This search goes through 9 crystals of two elements to find one with a minimum direct gap of 1.323 eV, within 0.050 eV. Candidates are calculated one by one with LDA+SOC, using FLEUR MaX-R8.1. The crystal structures were relaxed beforehand with a different method, PBE+D3(BJ). The following table shows each candidate with its known mean atomic mass.

| candidate | structure | mean atomic mass (u) |
|---|---|---|
| SnSe2 | CdI2 type | 92.22 |
| MoS2 | P6_3/mmc | 53.36 |
| MoSe2 | P6_3/mmc | 84.63 |
| ZrS2 | CdI2 type | 51.78 |
| Bi2Te3 | R-3m | 160.15 |
| SnS2 | CdI2 type | 60.94 |
| HfS2 | CdI2 type | 80.87 |
| Bi2Se3 | R-3m | 130.97 |
| WSe2 | P6_3/mmc | 113.93 |

For crystals of two elements, earlier results give a useful rule: when the mean atomic mass is higher, the minimum direct gap is mostly smaller. The choice below follows this rule.

The first candidate is SnSe2. Its minimum direct gap comes out as 0.585 eV. The value is short of the target, so a crystal with a lower mean atomic mass comes next. For ZrS2, with 51.78 u, the result is 1.277 eV. This result is within the tolerance, so this is the crystal being sought.